Which of 10 crystals that contain carbon comes to a minimum direct gap of 1.19 eV, within 0.10 eV, is found by calculating the candidates one after another with PBEsol in FLEUR MaX-R8.1. These calculations start from structures that had already been relaxed, using r2SCAN rather than the method applied here.

The mean atomic mass needs no new calculation, since it is known for every candidate. Here it is.

| candidate | structure | mean atomic mass (u) |
|---|---|---|
| GeC | P6_3mc | 42.32 |
| Al4SeC2S | I-4 | 30.37 |
| LiGaC | half-Heusler | 29.56 |
| YInCO | P6_3mc | 57.93 |
| CO2 | P3_221 | 14.67 |
| SnC | wurtzite | 65.36 |
| SiC | wurtzite | 20.05 |
| TiC | zinc blende | 29.94 |
| LiAlC | half-Heusler | 15.31 |
| HfSiC2 | R3m | 57.65 |

For crystals that contain carbon, earlier results suggest a useful rule: where the mean atomic mass is higher, the minimum direct gap is mostly smaller. This helps decide which candidate to try.

The first candidate is SnC, whose minimum direct gap comes out at 0.90 eV. The result is below the target. Turning to a crystal with a lower mean atomic mass, we pick YInCO (57.93 u) and get 1.06 eV. Joining the last two results with a straight line points to a mean atomic mass near 51.89 u. The closest remaining candidate is HfSiC2, at 57.65 u, which yields 1.22 eV. The value now falls within the accepted range around the target, so this is the crystal the search was after.